# Determination of the biaxial strain in the (0001) plane that yields a prescribed density in Ga5As2P3 (R3m)

Calculations with PBE in Quantum ESPRESSO 7.5 are used to find the biaxial strain in the (0001) plane for which Ga5As2P3 (R3m) attains a density of 4.576 g/cm³, to within 0.008 g/cm³. The settings considered here are restricted to -2.25, -1.5, -0.75 and 0 %.

The search is begun at -0.75 %, where 4.523 g/cm³ is found. It is known that stretching a crystal usually lowers its density. With the current value too low, the calculation was therefore repeated at -1.5 %, which yielded 4.577 g/cm³.

The target is thus reached within the tolerance, and the search was completed after two runs. By interpolation between the runs, the target of exactly 4.576 g/cm³ is placed at about -1.486 %.